The aim is to find, among 11 crystals of space group I-42d that contain arsenic, one with a lattice parameter a of 5.87 Å (tolerance 0.07 Å). Each candidate is calculated in turn with PET-MAD-S 1.6 in UPET. For guidance, the known mean atomic mass of every candidate is listed below.

| candidate | mean atomic mass (u) |
|---|---|
| ZnSiAs2 | 60.8 |
| BeGeAs2 | 57.9 |
| CdGeAs2 | 83.7 |
| ZnSnAs2 | 83.5 |
| BSi2As | 35.5 |
| CdSnAs2 | 95.2 |
| SiPbAs2 | 96.3 |
| CdPbAs2 | 117.4 |
| CuAsN2 | 41.6 |
| SiSnAs2 | 74.2 |
| BeSnAs2 | 69.4 |

Among crystals of space group I-42d that contain arsenic, a higher mean atomic mass has mostly gone with a larger lattice parameter a in earlier results, so the search uses that.

The calculated lattice parameter a of SiPbAs2, the first candidate, is 6.89 Å.

Too high. Moving to a lower mean atomic mass, I ran BeGeAs2 (mean atomic mass 57.9 u) and got 5.41 Å.

Linear estimate from the last two points: mean atomic mass about 69.8 u. Nearest candidate left: BeSnAs2 at 69.4 u. Result: 5.61 Å.

Fitting a line through the last two results gives a mean atomic mass of roughly 84.3 u. Of the remaining crystals, CdGeAs2 comes closest with 83.7 u, and gives 5.99 Å.

A straight line through the last two results puts the target at a mean atomic mass of about 79.2 u. The closest remaining candidate is ZnSnAs2 (83.5 u), which gives 5.87 Å.

This crystal meets the target within the tolerance. Total: five runs.